Calculations with PBEsol in FLEUR are used to determine the biaxial strain in the (0001) plane at which the band gap of ScInN2 (P3m1) comes to 1.20 eV, within a tolerance of 0.01 eV. Runs can be made at -1, 0, +1 and +2 %, but not at values in between or beyond these.

We begin at -1 %, where the calculation yields 1.45 eV. An extreme setting was used for the first run, and the value it produced is too high. This leaves settings on one side only, and the natural next step is +1 %. That run gives 1.36 eV. The direction was correct but the step not large enough, so we continue to +2 %, which gives 1.20 eV. Since this is within the tolerance, no further runs are needed, and the search ends after three runs.